The target is a band gap of 1.569 eV, within 0.200 eV, among 13 crystals of space group Imma. Each candidate is calculated separately with HSE06 in VASP. The crystal structures come from an earlier relaxation with r2SCAN. The table lists the known mean atomic mass of every candidate.

```
candidate	mean atomic mass (u)
Sr2ZrHfP4	71.11
Cd2SnO4	58.22
CdPb3Te4	155.55
MgGaInO4	38.98
ZnAlInO4	38.74
NbSbTe4	120.84
Ca2SnO4	37.55
MgZnSiO4	25.97
GaInCdO4	51.56
NiBiO3	63.13
ScZnAlO4	28.76
Cu4SiGe	59.15
Sr2BiSb2P	109.79
```

The choice is guided by earlier results for crystals of space group Imma: where the mean atomic mass is higher, values of band gap are mostly lower. For Sr2ZrHfP4, the first candidate, the band gap is 0.000 eV. That is too low, so a crystal with a lower mean atomic mass comes next: MgGaInO4, with 38.98 u. It gives 3.913 eV. A straight line through the last two results puts the target at a mean atomic mass of about 58.23 u. Of the crystals left, Cd2SnO4 comes nearest (58.22 u), and it gives 1.866 eV. Through the last two results, a straight line meets the target near a mean atomic mass of 61.01 u. Cu4SiGe, with 59.15 u, is closest of those left and gives 0.000 eV. For a target of 1.569 eV, the search rule and the results so far narrow the mean atomic mass to between 58.22 u and 59.15 u. No untried candidate lies in this interval, so the search stops here. The closest result remains 1.866 eV, for Cd2SnO4.